Question: at which pressure does the lattice parameter a of SrS (rock salt) reach 6.01 Å, within 0.01 Å? Calculations with PBE in CP2K 2026.2 are used to answer it. Runs are available only at 0, 1, 2, 3 and 4 GPa.

Run 1 was made at 0 GPa and gave 6.09 Å.

At this stage the value is too high. Given that pressure usually shortens the lattice parameters, 1 GPa is the setting to try. It returns 6.05 Å.

A straight line through the last two runs reaches the target at about 2.0 GPa. The nearest available setting is 2 GPa, which gives 6.01 Å.

Since this is within tolerance, the search ends after three runs.